Which of 13 crystals that contain nitrogen has a longitudinal speed of sound of 6.8 km/s, within 0.1 km/s? We calculate the longitudinal speed of sound with r2SCAN in the unnamed code, one candidate at a time.

The table below lists the mean atomic mass of each candidate, which is already known.

<table>
<tr><th>candidate</th><th>structure</th><th>mean atomic mass (u)</th></tr>
<tr><td>Sc6AsN5</td><td>P31m</td><td>34.56</td></tr>
<tr><td>SiGeN2O</td><td>P2_1</td><td>28.95</td></tr>
<tr><td>CrMoCN</td><td>P-6m2</td><td>43.49</td></tr>
<tr><td>Sc4AlInN6</td><td>C2/m</td><td>33.81</td></tr>
<tr><td>ScAl2InN4</td><td>P4/mmm</td><td>33.72</td></tr>
<tr><td>HfTiCN</td><td>P4/mmm</td><td>63.09</td></tr>
<tr><td>Hf2WCN2</td><td>P3m1</td><td>96.81</td></tr>
<tr><td>HfNbN</td><td>P4/nmm</td><td>95.13</td></tr>
<tr><td>Sc3GaN4</td><td>P4/mmm</td><td>32.58</td></tr>
<tr><td>ScAl2InN4</td><td>Pmmm</td><td>33.72</td></tr>
<tr><td>W2PN3</td><td>Cm</td><td>73.45</td></tr>
<tr><td>TaW2N3</td><td>R32</td><td>98.44</td></tr>
<tr><td>ZrHf2CN2</td><td>P-3m1</td><td>81.37</td></tr>
</table>

For crystals that contain nitrogen, earlier results point to an opposite trend: a higher mean atomic mass mostly means a lower longitudinal speed of sound. That trend guides our choice.

Our first calculation is for Sc6AsN5, with a result of 7.0 km/s.

That is too high, so next we take a crystal with a higher mean atomic mass: CrMoCN, whose mean atomic mass is 43.49 u. It gives 9.4 km/s.

The result for CrMoCN moved away from the target, against the rule of thumb, so mean atomic mass is not all that matters. The search goes on. We are too high, which points to a crystal with a higher mean atomic mass. With 98.44 u, TaW2N3 fits, and it gives 6.4 km/s.

From a straight line through the previous two results, the target should sit at a mean atomic mass near 91.11 u. The best match left is HfNbN, whose mean atomic mass is 95.13 u, and it gives 5.8 km/s.

HfNbN did not behave as the rule of thumb suggested: its result moved away from the target. So the mean atomic mass is not the whole story, and we keep searching. We are too low, which points to a crystal with a lower mean atomic mass. With 73.45 u, W2PN3 fits, and it gives 6.9 km/s.

With that, this crystal meets the target of 6.8 km/s, and no further candidates need checking.